Using VASP 6.6.1 with PBE, we search for the share of Ni replaced by Cu at which the maximum atomic spin moment of CoNi6Pt (P4/mmm) comes to 1.60 μB within 0.02 μB. The choice is restricted to the settings 0, 16.7, 66.7, 91.7 and 100 %, since runs are possible at these values only.

The first run, at 0 %, gives 1.83 μB.

Next came 66.7 %, which gave 1.73 μB. It was chosen because the first run, made at the outermost setting, had produced a value that was too high, leaving only the settings on one side.

The last step went the right way but not far enough, so we continue to 100 %. It gives 1.50 μB.

A straight line through the last two runs reaches the target at about 85.5 %. The nearest available setting is 91.7 %, which gives 1.61 μB.

With the result inside the tolerance around the target of 1.60 μB, the search is complete.